Mean nearest-neighbour distance of Hf2VAlO8 (I-4) as a function of biaxial strain in the (001) plane

At which biaxial strain in the (001) plane does the mean nearest-neighbour distance of Hf2VAlO8 (I-4) reach 1.865 Å, within 0.002 Å? Calculations with PBE in VASP 6.6.1 are used to find out. Runs can be done only at 0, +1.2, +2.4 and +3.6 %, and at no other settings.

Run one is at 0 % and comes out at 1.842 Å. The value so far is too low. Since stretching a crystal usually moves its atoms apart, the next run uses +1.2 %, which gives 1.854 Å. Drawing a straight line through the last two results puts the target near +2.3 %. We run the nearest available setting, +2.4 %, and get 1.866 Å. At +2.4 % the result is 1.866 Å, which meets the target of 1.865 Å. That took three runs.